**Screening crystals of space group P-1 for a target formation energy**

Calculations with PBE in SIESTA 5.4.2 were run on one candidate at a time to find which of 17 crystals of space group P-1 had a formation energy of −1.6198 eV/atom, within 0.1000 eV/atom. The following values of mean nearest-neighbour distance, one per candidate, came from earlier calculations.

| candidate | mean nearest-neighbour distance (Å) |
|---|---|
| MgGe2O5 | 1.858 |
| Hf4ZnAl4Ga2Ag | 2.768 |
| Hf2SiSnO8 | 1.933 |
| Hf4ZnAlGa5Ag | 2.766 |
| K2AgAuO4 | 2.185 |
| Hf4ZnAl2Ga4Ag | 2.762 |
| TiW2MoSi8 | 2.628 |
| Hf2TiNbO8 | 2.030 |
| Ta4S5O5 | 2.067 |
| ZrSiGeSnO8 | 1.887 |
| SrCaMg2O8 | 1.757 |
| VW2MoSi8 | 2.587 |
| Zn2PHO5 | 1.540 |
| TaW12Mo | 2.752 |
| Y2TaNbO8 | 2.025 |
| CaGe2O5 | 1.880 |
| Ta2NbWO8 | 2.016 |

Earlier results for crystals of space group P-1 showed that those with a larger mean nearest-neighbour distance mostly had a higher formation energy. This guided the choice of candidates.

1. Hf4ZnAlGa5Ag was calculated first and gave −0.3334 eV/atom.
2. The result was above the target, so the next candidate had a smaller mean nearest-neighbour distance. This was Ta4S5O5 (2.067 Å), which gave −1.6404 eV/atom.

This crystal met the tolerance, and the search ended with it. In total, two runs were made.